This search determines the biaxial strain in the (0001) plane that brings the elastic constant C33 of Zr2SN2 (P-3m1) to 247.42 GPa, within 2.00 GPa. Calculations use PBEsol and are performed in Quantum ESPRESSO 7.5. Runs are available only at the following settings: -1.5, 0, +1.5 and +3 %.

The first run is made at -1.5 % and gives 273.84 GPa. The initial run, at the outermost available setting, gave a value that is too high. One side of the range is left. 0 % is tried next and yields 261.06 GPa.

A straight line through the last two runs reaches the target at about +1.6 %. The nearest available setting is +1.5 %, which gives 246.79 GPa. The tolerance is met. No further runs are made.